At what pressure does AlB3N4 (Pmm2) reach a band gap of 1.943 eV, to within 0.020 eV? I run PBE+D3(BJ) calculations in Quantum ESPRESSO to answer that. The available runs cover 0, 2, 4 and 8 GPa, with nothing in between.

At 0 GPa, the first run comes out at 2.443 eV. The first run was made at an extreme of the available settings, and the value obtained was too high. Only the settings on one side therefore remain, and 4 GPa is taken next. It gives 2.146 eV. A straight line through the last two results points to about 6.7 GPa. I run 8 GPa, the closest setting available, and it gives 1.946 eV. It falls within the tolerance, which ends the search after three runs.